Runs at different values of the thickness of a film with (110) faces were performed with HSE06@PBE in GPAW in order to bring the minimum direct gap of GaAs (zinc blende) to 1.20 eV, within 0.02 eV. Structural relaxation was carried out with PBE before the calculations reported here. Runs are possible at 6.1, 10.2, 14.2 and 18.3 Å only, and no other settings were considered.

Starting at 14.2 Å, the calculation yields 1.31 eV. A second run is required because the first value lies above the target and a single point does not indicate the direction. At 18.3 Å, 1.20 eV is obtained. This result meets the target within the tolerance. The search was accordingly concluded, two runs having been made in all.